### Adjustment of the minimum direct gap of GeO2 (rutile) through the pressure

The pressure at which the minimum direct gap of GeO2 (rutile) reaches 3.557 eV, within 0.040 eV, is determined from calculations with GLLB-SC in GPAW. Prior to these calculations, all structures had been relaxed with PBEsol. Only the settings 0, 3, 6 and 9 GPa could be sampled in the runs.

The initial run is performed at 0 GPa and gives 3.444 eV. Since the value at the extreme setting used first was too low, the search was continued on the only remaining side, with 3 GPa. A value of 3.623 eV was obtained. The search was ended without a match. Although 3.557 eV lies between the results of 0 GPa and 3 GPa, adjacent in the set of available settings, both deviate by more than the tolerance. The nearest value, 3.623 eV, was obtained with 3 GPa, and interpolation places the target at about 1.9 GPa.